Matching a required minimum direct gap within a set of crystals of space group Cm that contain sulfur

This entry documents a search among 9 crystals of space group Cm that contain sulfur for a minimum direct gap of 1.237 eV (tolerance 0.010 eV), evaluating candidates individually with optB88-vdW in CP2K. The geometries used here were obtained from an earlier relaxation with r2SCAN+D3(BJ).

The candidates and their known mean atomic mass are as follows.

| candidate | mean atomic mass (u) |
|---|---|
| W2Mo2Se3S5 | 79.7 |
| W4TeSe6S | 114.1 |
| W2Mo2Se5S3 | 87.6 |
| W3Se2S4 | 93.1 |
| W2TeSe2S | 114.2 |
| W2MoS6 | 72.9 |
| ZrHf2Se4S2 | 92.0 |
| W2Mo3Se7S3 | 87.0 |
| W4SeS7 | 86.6 |

In earlier results for crystals of space group Cm that contain sulfur, the minimum direct gap was mostly smaller when the mean atomic mass was higher. This tendency is used to select among the candidates.

The first calculation, for W2Mo2Se3S5, yields 1.539 eV.

As the result exceeds the target, the next candidate should have a higher mean atomic mass. W2TeSe2S, with 114.2 u, yields 1.234 eV.

The search therefore ends with this crystal, having required two runs in total.